**Searching crystals of space group P2 for a chosen band gap**

Which of 11 crystals of space group P2 has a band gap of 4.5 eV, within 0.2 eV? To find out, we calculate the band gap with PBE in VASP 6.6.1, one candidate at a time. We can start from earlier results, which give the following values of mean nearest-neighbour distance for the candidates.

| candidate | mean nearest-neighbour distance (Å) |
|---|---|
| Ge5Sn3Sb4 | 2.908 |
| Ag2Si2O5 | 1.791 |
| Hf2SiSnO8 | 1.917 |
| YTaNbAlO8 | 1.941 |
| ZrSiGeO6 | 1.708 |
| Zr3SiGe2O12 | 1.778 |
| Ba2ZnHgO4 | 2.154 |
| TiVO4 | 1.786 |
| ZrHfTiWSi8 | 2.575 |
| Al2Ga2SbAs2P | 2.472 |
| LuYTaNbO8 | 1.982 |

For crystals of space group P2, earlier results show that mean nearest-neighbour distance and band gap tend to move in opposite directions: a larger mean nearest-neighbour distance mostly means a smaller band gap. We use this to pick the next candidate.

The first candidate is ZrHfTiWSi8, with a band gap of 0.0 eV. The value lies below the target. A crystal with a smaller mean nearest-neighbour distance should help, so Zr3SiGe2O12 (1.778 Å) is next, giving 4.5 eV. This crystal fits the target of 4.5 eV, and the search ends here.